### Finding the biaxial strain in the (10-10) plane that gives GaIn3N4 (P3m1) a chosen density

This search looks for the biaxial strain in the (10-10) plane that gives GaIn3N4 (P3m1) a density of 6.22 g/cm³ ± 0.01 g/cm³. The runs are made with PBE in VASP. Results can be obtained at 0, +1.2, +2.4 and +3.6 % only.

The first run, at 0 %, gives 6.50 g/cm³. So far the value is too high. It is known that stretching a crystal usually lowers its density. This points to +2.4 % as the next setting. The result is 6.32 g/cm³. By a straight line through the last two results, the target lies at about +3.7 %. The nearest setting available is +3.6 %. There the result is 6.22 g/cm³. This lies within the tolerance. The search ends after three runs.